Calculations with VASP at the PBEsol level are used to find the strain along [1-100] under uniaxial stress at which BaSrZrHfO6 (R-3m) has a mean nearest-neighbour distance of 2.233 Å ± 0.001 Å. The data set contains runs at -2, -1, 0, +1 and +2 % and at no other settings.

Starting value: 2.242 Å at +2 %. 0 % is chosen next. The value so far is too high, and stretching a crystal usually moves its atoms apart. The run with 0 % gives 2.240 Å. Continuing in the same direction, the run at -2 % gives 2.225 Å. A straight line through the last two runs reaches the target at about -0.9 %. The nearest available setting is -1 %, which gives 2.233 Å. The result matches 2.233 Å within the tolerance. The search ends after four runs.